The task is to find a biaxial strain in the (110) plane for TaFePb2O6 (P4/mmm). At that biaxial strain in the (110) plane, the density should be 9.93 g/cm³, within 0.02 g/cm³. Calculations with r2SCAN in VASP answer this. The settings at which a calculation may be performed are restricted to -3.6, -2.4, -1.2 and 0 %.

The first result is 9.65 g/cm³. It comes from the run at 0 %. So far the result was too low. It is known that stretching a crystal usually lowers its density. That pointed to −2.4 % as the next setting. The run gave 9.93 g/cm³. The value is close enough to the target. No further runs are needed.